Finding the pressure that gives NbB2 (P6/mmm) a chosen lattice parameter c

This section looks for the pressure that gives NbB2 (P6/mmm) a lattice parameter c of 3.279 Å, allowing a tolerance of 0.002 Å. The calculations were carried out with PET-OMAD-S in UPET. The calculations were limited to the settings 0, 2, 4, 6 and 8 GPa. Any answer therefore refers to one of these values rather than to a point in between.

The first run, at 0 GPa, gives 3.292 Å. It is known that pressure usually shortens the lattice parameters. As the result up to this point was too high, this pointed towards 4 GPa, which gave 3.266 Å.

The last two runs, joined by a straight line, point to about 2.0 GPa. At 2 GPa, the closest setting to that, the value is 3.279 Å. The result is within the tolerance of the target, so the search finished after three runs.